The aim here is to find the biaxial strain in the (001) plane at which the mean nearest-neighbour distance of ScHf2Nb (Pmm2) comes to 3.02 Å, within 0.01 Å. Each step is a PBE calculation run in VASP. Calculations are available only at -3, -2, -1 and 0 %, so the answer has to be one of these settings.

At 0 %, the starting point, the result is 3.05 Å. Because stretching a crystal usually moves its atoms apart and the current value is too high, the search moves to −1 %. The result there is 3.02 Å. Since this is within the tolerance of the target value, the search is complete after two runs.